This entry records the search for the share of S replaced by Te at which the density of GaIn3Se2S2 (P3m1) reaches 5.180 g/cm³, within 0.030 g/cm³. Each run is a PBE+D3(BJ) calculation performed in VASP. Calculations are available only at the following settings: 0, 16.7, 50, 83.3 and 100 %.

A first calculation at 0 % returns 4.931 g/cm³. At the extreme setting used first, the value was too low. This leaves only the settings on one side to be tried. The run at 50 % gives 5.197 g/cm³. This lies within the tolerance around the target of 5.180 g/cm³, and the search ends after two runs.